**Screening crystals that contain cobalt for a target quasiparticle mass enhancement**

We have 12 crystals that contain cobalt. We want one with a quasiparticle mass enhancement of 1.41, give or take 0.05. Each candidate is calculated in turn, using PBEsol+DMFT in w2dynamics. A note on structures. These were relaxed with PBEsol before the calculations here. The DMFT results are for the paramagnetic state at 600 K. Before we start, here is the maximum instantaneous d-shell moment of each candidate, taken from earlier calculations.

| candidate | max. instantaneous moment of a d shell (μB) |
|---|---|
| InCo4Sn2Sb (I4/mmm) | 1.34 |
| Co3InN (Pm-3m) | 1.48 |
| Nb2Co7 (C2/m) | 1.75 |
| CdCo6Hg2Si3 (Cmmm) | 1.34 |
| Co3Ni2Pt (I4_1/amd) | 1.72 |
| CoW (CsCl type) | 1.56 |
| Co4Ni (Immm) | 1.61 |
| Co2NiRh (Pmm2) | 1.67 |
| YCo2 (cubic Laves) | 1.48 |
| Co2ReSi (Heusler) | 1.43 |
| FeCo5 (P-62m) | 2.23 |
| CoPd (Pmma) | 1.90 |

Among crystals that contain cobalt, a larger maximum instantaneous d-shell moment mostly goes with a larger quasiparticle mass enhancement. This guides our choice.

The first candidate is Co3InN. Its quasiparticle mass enhancement comes out at 2.04. Above the target, so the next candidate should have a smaller maximum instantaneous d-shell moment. InCo4Sn2Sb, at 1.34 μB, gives 1.42. This crystal meets the target, 1.41, and we stop after two runs.